The aim is to find, among 9 crystals that contain thorium, one with a Debye temperature of 234.27 K to within 10.00 K. Each candidate was calculated in turn with PBEsol in the unnamed code.

From earlier calculations, the candidates have the following volumes per atom:

<table>
<tr><th>candidate</th><th>structure</th><th>volume per atom (Å³)</th></tr>
<tr><td>ThAl8Ni4</td><td>I4/mmm</td><td>14.50</td></tr>
<tr><td>ThYNi4B4C2</td><td>Cmmm</td><td>10.92</td></tr>
<tr><td>ThMg2</td><td>cubic Laves</td><td>25.24</td></tr>
<tr><td>ThNaCuS3</td><td>Cmcm</td><td>21.92</td></tr>
<tr><td>Th3Al2</td><td>P4/mbm</td><td>26.38</td></tr>
<tr><td>ThLaIr6B4</td><td>P6/mmm</td><td>13.68</td></tr>
<tr><td>ThGa</td><td>Cmcm</td><td>24.73</td></tr>
<tr><td>ThAl3</td><td>P6_3/mmc</td><td>20.78</td></tr>
<tr><td>ThLaAg4</td><td>P6/mmm</td><td>22.61</td></tr>
</table>

Among earlier results for crystals that contain thorium, those with a larger volume per atom mostly have a lower Debye temperature, which guides the choice here.

For ThAl8Ni4, the first candidate, the Debye temperature is 514.79 K.

That is too high, so next is a crystal with a larger volume per atom: Th3Al2, at 26.38 Å³. It gives 221.41 K.

The last two results, taken on a straight line, point to a volume per atom near 25.86 Å³. Next is ThMg2, closest at 25.24 Å³. It gives 203.89 K.

With ThMg2 the result drifted away from the target, against expectation from the volume per atom. So the volume per atom is not all that counts, and we went on. Since the value falls short, we chose ThGa, with a smaller volume per atom of 24.73 Å³, and obtained 238.01 K.

This is the crystal sought, so the search ends here.